## Screening of crystals of space group P4/mmm for a target elastic constant C33

Which of 9 crystals of space group P4/mmm has an elastic constant C33 of 370.47 GPa, within 10.00 GPa, is determined by calculating the elastic constant C33 for one candidate at a time with PET-OMat-S in UPET 0.3.1. Earlier calculations give the mean nearest-neighbour distance of every candidate, as listed in the following table.

| candidate | mean nearest-neighbour distance (Å) |
|---|---|
| LaGa5Ir | 2.748 |
| Mg4As2S | 2.640 |
| MnFe2Pd3 | 2.687 |
| CsRbCa2Cl6 | 2.944 |
| TiCo6W | 2.523 |
| KScTi2O6 | 2.075 |
| Li3Mn | 2.799 |
| BaSrHf2O6 | 2.256 |
| NiCu2Ag | 2.627 |

A trend is known from earlier results for crystals of space group P4/mmm: a larger mean nearest-neighbour distance mostly goes with a lower elastic constant C33. It is applied here to guide the choice.

Calculation of the first candidate, Mg4As2S, yields 135.52 GPa.

A smaller mean nearest-neighbour distance is sought because the last value is too low. The candidate KScTi2O6 (2.075 Å) is taken and gives 372.52 GPa.

This is the crystal that was looked for. The search is concluded after two runs.